Which of the crystals that contain tantalum has the wanted density of states near the Fermi level

The task is to find, among 14 crystals that contain tantalum, one with a density of states near the Fermi level of 0.706 states/eV per atom, within 0.030 states/eV per atom. Candidates are calculated one by one with AM05 in VASP. The crystal structures were relaxed beforehand with PBEsol.

The mean atomic mass is known for every candidate. It is given below:

| candidate | mean atomic mass (u) |
|---|---|
| Ta2SiGe (Pmc2_1) | 116 |
| TaWMo2C4 (P-6m2) | 76 |
| Ta4W3 (R-3m) | 182 |
| TaSiC2 (P6_3mc) | 58 |
| TaNbC2 (P4/mmm) | 74 |
| TaCrN2 (Cm) | 65 |
| Ta2RuN3 (P-62m) | 84 |
| TaSi2 (I4/mmm) | 79 |
| Ta2MoN3 (P-62m) | 83 |
| TiTaSi4 (Amm2) | 57 |
| TaNbB2 (Amm2) | 74 |
| TaWC (P3m1) | 126 |
| TaAg2W (Imm2) | 145 |
| TaNb (Cmmm) | 137 |

Earlier results for crystals that contain tantalum show that a higher mean atomic mass mostly goes with a higher density of states near the Fermi level. This guides the choice among these candidates.

1. First comes TiTaSi4. The calculated density of states near the Fermi level is 0.437 states/eV per atom.
2. The result is below the target, so we pick a crystal with a higher mean atomic mass. This is Ta2MoN3, with 83 u. It yields 0.597 states/eV per atom.
3. Drawing a straight line through the last two points gives a mean atomic mass near 101 u. Ta2SiGe, at 116 u, is the nearest remaining choice. It yields 0.717 states/eV per atom.

This is within the tolerance. The search is complete.